We seek a crystal with an ionisation energy of 7.71 eV, within 0.10 eV, among 9 films that contain zinc. Each candidate is calculated in turn with PBEsol, using GPAW. For each candidate, earlier calculations provide the band gap. They are summarised below.

```
candidate        crystal structure    film  band gap (eV)
MgZn3S4(11-20)                P3m1   7.7 Å          2.820
ZnGeP2(110)                  I-42d   5.8 Å          0.153
MnZnSe2(11-20)                P3m1   4.0 Å          0.897
ZnCd2S3(100)                    C2  18.0 Å          1.540
SrZn2Sb2(10-11)              P-3m1  10.4 Å          0.302
Zn2SiO4(110)                 I-42d   7.5 Å          2.352
Mg3Zn2O5(001)                 Immm  15.0 Å          1.334
ZnHgSe2(11-20)                P3m1   4.1 Å          2.009
NaZnF3(001)                   Pnma   5.4 Å          3.882
```

Earlier work on films that contain zinc links the band gap to the ionisation energy. Where the band gap is larger, the ionisation energy is mostly higher as well. This guides the selection.

ZnGeP2(110) is calculated first. The result is 5.40 eV. The result is below the target. Moving to a larger band gap leads to Zn2SiO4(110), whose band gap is 2.352 eV. The calculation gives 7.66 eV. This crystal is therefore the one sought, and the search ends.